The search is among 9 crystals of three elements. The target is a minimum direct gap of 1.5 eV, within 0.1 eV. Calculations are made singly, with WC in ABINIT 10.8.3. Earlier calculations give the following values of volume per atom for the candidates.

| candidate | structure | volume per atom (Å³) |
|---|---|---|
| AlInP2 | P3m1 | 22.8 |
| BaTiO3 | R3m | 12.8 |
| TiGeO4 | F-43m | 22.6 |
| CsPbI3 | cubic perovskite | 49.5 |
| GaAlP2 | P-4m2 | 20.3 |
| Ba2MgO3 | P-3m1 | 16.8 |
| Cs2PdBr6 | Fm-3m | 33.1 |
| TiIrAs | half-Heusler | 17.0 |
| Rb2PtCl6 | Fm-3m | 28.2 |

Earlier results for crystals of three elements show that those with a larger volume per atom mostly have a smaller minimum direct gap. This is used to guide the choice.

A first calculation is made for CsPbI3. It gives 1.2 eV. Too low a value is found. Next comes Cs2PdBr6, whose volume per atom is smaller, at 33.1 Å³. The result is 0.7 eV. The result for Cs2PdBr6 does not follow the rule of thumb. It is further from the target. More than the volume per atom must matter. The search continues. Going to a smaller volume per atom because the value is too low: AlInP2, volume per atom 22.8 Å³, result 1.5 eV. This is the crystal that was looked for, and the search ends.